The share of Ge replaced by Hf is varied for Si3Ge3N8 (Imm2). The aim is a volume per atom of 9.610 Å³, with a tolerance of 0.100 Å³. UPET computes each run with PET-MAD-S 1.6. The available settings are 0, 33.3, 66.7 and 100 %. No others can be used.

A run at 66.7 % comes first. It returns 10.357 Å³. The value lies above the target. The direction is not yet known. So we try 0 %, which gives 9.016 Å³. A linear estimate puts the target at about 30 %. The closest setting we can use is 33.3 %. This yields 9.667 Å³. The result is close enough to 9.610 Å³. No further run is needed.